At what biaxial strain in the (100) plane would the minimum direct gap of K2NbSbO6 (Pmm2) reach 2.6 eV, within 0.1 eV? Calculations with r2SCAN in the unnamed plane-wave code were used to find out. All crystal structures had been relaxed beforehand using PBEsol. Only a fixed set of settings was available for the simulations: -3, -2, -1 and 0 %.

At 0 %, the starting point, the result was 2.2 eV. An extreme setting opened the search and produced a value below the target. The next step therefore went the only way left, to −2 %, where the result was 2.4 eV.

The change was in the right direction but too small, so −3 % was tried next and gave 2.6 eV. This result fell within the tolerance, so no further runs were needed. In all, the search took three runs.

Each run mentioned above is listed here in the order in which it was done.

```
strain (%)	minimum direct gap (eV)
0	2.2
-2	2.4
-3	2.6
```